For Co3Ni2Si10 (Immm), the share of Co replaced by Ru is sought at which the formation energy comes to -0.398 eV/atom, with a tolerance of 0.006 eV/atom. Each run uses PBE as implemented in Quantum ESPRESSO. The available runs are restricted to the settings 0, 33.3, 66.7 and 100 %.

At 100 %, the first run yields -0.327 eV/atom.

Because the initial run was made at the extreme setting and its value was too high, the search could continue in one direction only. At 33.3 % the value is -0.397 eV/atom. The value is within the tolerance of the target, so the search stops here, after two runs in total.